The task here is to find the thickness of a film with (001) faces at which the mean nearest-neighbour distance of NiSi (Pnma) comes to 2.249 Å, within 0.002 Å. We answer it by calculation with PBE in the unnamed plane-wave code. We are restricted to the settings 5.6, 8.4, 11.2 and 14 Å, since these are the only ones for which calculations can be run.

A first calculation at 11.2 Å yields 2.282 Å. That lies above the target, but from one point we cannot yet tell the direction. A second run at 5.6 Å gives 2.248 Å. That is within the tolerance, and the search stops here.